Search over share of Ti replaced by Nb for a target lattice parameter a of TiSi (Cmmm)

We search for the share of Ti replaced by Nb that brings the lattice parameter a of TiSi (Cmmm) to 3.595 Å ± 0.002 Å, using PET-MAD-S 1.6 in UPET. Runs are restricted to 0, 6.25, 12.5 and 25 %, with no intermediate settings possible.

The search begins at 0 %, with a result of 3.608 Å. Too high a value from the first run, made at the outermost setting, leaves one side to search. Running 6.25 % next yields 3.599 Å. The last step helped but fell short. The run at 25 %, further along, gives 3.570 Å. Since the target falls between the values at 6.25 % and 25 %, 12.5 % is tried next and gives 3.588 Å. No setting meets the target. Adjacent settings 6.25 % and 12.5 % give results on either side of 3.595 Å, neither within the tolerance. With 3.599 Å, 6.25 % is the closer of the two. A linear estimate between them places the target at about 8.5 %.